Share of Pd replaced by Cu required for a target lattice parameter a in Pd (fcc)

This search finds the share of Pd replaced by Cu for which Pd (fcc) reaches a lattice parameter a of 3.8885 Å, with a tolerance of 0.0200 Å. Runs use PBE in VASP. The answer must come from runs at 0, 25, 75 and 100 %, since these are the only settings that can be computed.

The search begins at 75 %, with a result of 3.7227 Å. The value is below target. To find the direction, the next run is at 0 %: 3.9401 Å. The last two runs, joined by a straight line, meet the target at roughly 18 %. The next run is at 25 %: 3.8754 Å. With this result inside the tolerance, the search ends. It took three runs.